Finding the biaxial strain in the (110) plane that gives NiSi2 (fluorite) a target Fermi velocity

At which biaxial strain in the (110) plane does the Fermi velocity of NiSi2 (fluorite) reach 7.49 ×10⁵ m/s, within 0.01 ×10⁵ m/s? Calculations with HSE06 in the unnamed code answer this. The available settings are 0, +0.75, +1.5 and +2.25 %. Runs at other settings are not possible.

A first run at 0 % yields 7.63 ×10⁵ m/s.

Result of the first run, at the edge of the range: too high. The search therefore moves to the only side left and runs +0.75 %, obtaining 7.59 ×10⁵ m/s.

Drawing a straight line through the last two runs puts the target at about +2.62 %. The run at +2.25 %, nearest to it, gives 7.49 ×10⁵ m/s.

The result lies within the tolerance of the target, and the search stops after three runs.